Which of 12 crystals of space group R3m has a band gap of 2.74 eV, within 0.20 eV? The band gap is calculated for one candidate at a time with LDA in ABINIT 10.8.3. The structures used here are not relaxed with the same method. They were relaxed earlier with r2SCAN. The mean atomic mass is known for all candidates and is given below.

```
candidate  mean atomic mass (u)
KClO3                     24.51
In2SbP                    95.59
Ag2HN                     57.69
RbIO3                     52.07
B2AsP                     31.88
HfSiC2                    57.65
RbClO3                    33.78
TiSiC2                    24.99
ZrSiC2                    35.83
AlGaAsN                   46.41
RbO3F                     30.49
Li2HN                      7.22
```

The choice is guided by earlier results for crystals of space group R3m. In these, the crystals with a higher mean atomic mass mostly have a smaller band gap. The first calculation is for KClO3 and gives 4.93 eV. The result is above the target. The next choice is a crystal with a higher mean atomic mass: RbIO3, at 52.07 u. It gives 2.76 eV. The value is within the tolerance. This crystal is therefore the one sought, and the search ends after two runs.